For Si3N4 (I-43d), the biaxial strain in the (001) plane is varied until the volume per atom is within 0.02 Å³ of 9.45 Å³. The runs use PET-OMAD-S in UPET 0.3.1. Results can be obtained for -2, -1, 0, +1 and +2 %, and for no setting in between or beyond.

Starting at 0 %, the result is 9.62 Å³. The value so far is too high. Since stretching a crystal usually gives it more volume, the next setting is −2 %, which gives 9.44 Å³.

The result lies close enough to the target of 9.45 Å³, so no further run is needed. Interpolated between the runs, the setting for exactly 9.45 Å³ is about −1.89 %.